Among 14 crystals that contain manganese, I looked for one with a maximum atomic spin moment of 3.82 μB to within 0.10 μB, running PBEsol in CP2K 2026.2 on one candidate after the other. Before these calculations, the structures had been relaxed with r2SCAN.

For each candidate, the density of states near the Fermi level from earlier calculations is as follows.

```
candidate     structure  DOS within 0.2 eV of the Fermi level (states/eV per atom)
LuMn2Si2         I4/mmm                                                      0.578
Mn2As            P4/nmm                                                      0.941
MnFeNi3Pd3         Pmmm                                                      0.649
MnPtAs         P4_2/mmc                                                      0.424
MnPtSb         P4_2/mmc                                                      0.446
ZrMn2       cubic Laves                                                      1.109
MnFe3Co2          P-3m1                                                      0.729
Mn4GeTe5           R-3m                                                      0.322
Mn2SiGe            P2_1                                                      0.579
MnPtBi         P4_2/mmc                                                      0.476
SrMnInO4           I4mm                                                      0.292
MnPtSn         P4_2/mmc                                                      0.451
VMnO3               R3c                                                      0.580
MnRhAs            P-62m                                                      0.658
```

Among crystals that contain manganese, a higher density of states near the Fermi level has mostly gone with a smaller maximum atomic spin moment in earlier results, so the next candidate is chosen accordingly.

The first candidate is Mn4GeTe5, with a maximum atomic spin moment of 4.82 μB. That is too high, so the next pick has a higher density of states near the Fermi level: MnPtBi, with 0.476 states/eV per atom. It gives 4.61 μB. A linear estimate from the last two points places the target near a density of states near the Fermi level of 1.055 states/eV per atom. The nearest candidate left is ZrMn2 (1.109 states/eV per atom), which gives 1.19 μB. From the last two results, the linear estimate is a density of states near the Fermi level of about 0.622 states/eV per atom. Among those left, MnFeNi3Pd3 is nearest with 0.649 states/eV per atom. It gives 4.07 μB. Drawing a straight line through the last two results gives a density of states near the Fermi level of roughly 0.689 states/eV per atom. The closest remaining match is MnRhAs at 0.658 states/eV per atom, with a result of 3.87 μB. That result is within the tolerance of the target, so this is the crystal the search was after.